### Dependence of the Fermi velocity of FeCo3 (P4/mmm) on biaxial strain in the (100) plane, with a search for a set value

The question addressed here is at which biaxial strain in the (100) plane the Fermi velocity of FeCo3 (P4/mmm) equals 2.992 ×10⁵ m/s to within 0.004 ×10⁵ m/s. Calculations with PBE in VASP are used to answer it. The available runs are restricted to the settings -1, 0, +1 and +2 %.

At 0 %, the first run yields 3.065 ×10⁵ m/s. As the value is too high and its dependence on the setting is not yet known, the next run is placed at -1 %. It gives 3.078 ×10⁵ m/s. The last step led away from the target, so the search turns to the other side, at +1 %, which yields 3.024 ×10⁵ m/s. Drawing a straight line through the two most recent results gives about +2.2 % for the target. The run at +2 %, the nearest available setting, gives 2.991 ×10⁵ m/s. This lies within the tolerance, and the search is complete after four runs.